The aim was a lattice parameter b of 4.1846 Å for Ta3Al5 (Pmmm), within 0.0020 Å, by adjusting the share of Al replaced by Sn. All runs were PET-OMat-S calculations in UPET 0.3.1. We can run at 0, 5, 10 and 20 %, but not at anything in between or beyond those.

I started at 20 %, which gave 4.2009 Å.

The first run used a setting at one end of the range, and its result was too high. That leaves only the settings on one side, so I tried 10 % next, which gave 4.1856 Å.

That falls within the tolerance, so no further runs were needed.